We have 11 crystals that contain cadmium and want one with an effective hole mass of 2.320 mₑ, give or take 0.020 mₑ. Each candidate gets its own LDA calculation in GPAW 26.7.0. All calculations start from crystal structures that PBEsol has already relaxed.

Each candidate's band gap comes from earlier calculations and appears in the table below.

\begin{tabular}{lrr}
\hline
candidate & structure & band gap (eV) \\
\hline
ZnBeCd2Se4 & Pmm2 & 0.96 \\
BaSrCd2As4O14 & P1 & 2.45 \\
Mg3Cd3SeS5 & P3m1 & 1.46 \\
Mg2Zn3CdS6 & P31m & 1.99 \\
Zn2CdSn3O6 & Cm & 1.12 \\
Mg2ZnCdTe4 & Cm & 1.27 \\
Mg3CdHgSe4S & Pm & 0.51 \\
MgZn4CdO6 & P3 & 0.86 \\
Mg2ZnCdO4 & P4mm & 0.59 \\
Zn2Cd2SeS3 & P3m1 & 0.57 \\
CdSe & wurtzite & 0.41 \\
\hline
\end{tabular}

For crystals that contain cadmium, earlier results link the two properties: where the band gap is larger, the effective hole mass is mostly larger too. That pattern steers the search. First up is Mg2ZnCdTe4, yielding 0.330 mₑ. To raise the value, we try BaSrCd2As4O14, with a band gap of 2.45 eV, which is larger. It returns 2.318 mₑ. That matches the target of 2.320 mₑ, and the search ends after two runs.